## Finding the strain along [110] under uniaxial stress that gives NbRu (P4/mmm) the wanted density

The goal is to find the strain along [110] under uniaxial stress at which the density for NbRu (P4/mmm) comes to 10.021 g/cm³, within 0.005 g/cm³. I ran PET-OMat-S calculations in UPET at several settings. The calculations can only be done at -2.4, -1.2, 0, +1.2 and +2.4 %. Any answer has to come from that set.

I started at 0 % and got 10.002 g/cm³. As the value is too low and stretching a crystal usually lowers its density, the search shifts to -2.4 %. That run gave 10.040 g/cm³.

The linear estimate from the last two runs is about -1.2 %. I used the nearest available setting, -1.2 %, and got 10.023 g/cm³. Good enough, as it's inside the tolerance, and the search ends there.